Searching crystals of space group R3m for a wanted longitudinal speed of sound

We search 17 crystals of space group R3m for a longitudinal speed of sound of 3.571 km/s, allowing 0.100 km/s either way. One candidate at a time, the longitudinal speed of sound is calculated with PBE in the unnamed code.

Earlier calculations provide the mean nearest-neighbour distance of every candidate, as listed here.

```
candidate,mean nearest-neighbour distance (Å)
MnCdTe2,2.77
AlInSbP,2.51
Mg4TeSe3,2.62
MgGa2O4,1.96
Al2Ga3As4P,2.45
Al4GaAs4P,2.45
GaInAs2,2.54
CuAg3SO,2.02
Al4SbAsP2,2.44
GaInSb2,2.74
Sn4SeS7,2.61
ScZnTlO4,2.07
InAlSb2,2.74
Al2AsP,2.41
InAuSb2,2.75
AlInBiP,2.53
ZnBe3Te2S2,2.29
```

Among crystals of space group R3m, a larger mean nearest-neighbour distance usually goes with a lower longitudinal speed of sound, according to earlier results. This helps us decide which candidate to try next.

1. First up is Al2Ga3As4P. Its longitudinal speed of sound is 5.344 km/s.
2. Too high. The next candidate should have a larger mean nearest-neighbour distance, so we pick MnCdTe2, with 2.77 Å, and get 3.230 km/s.
3. That is too low, so next we take a crystal with a smaller mean nearest-neighbour distance: GaInSb2, whose mean nearest-neighbour distance is 2.74 Å. It gives 3.612 km/s.

This is the crystal that meets the target, found after three runs.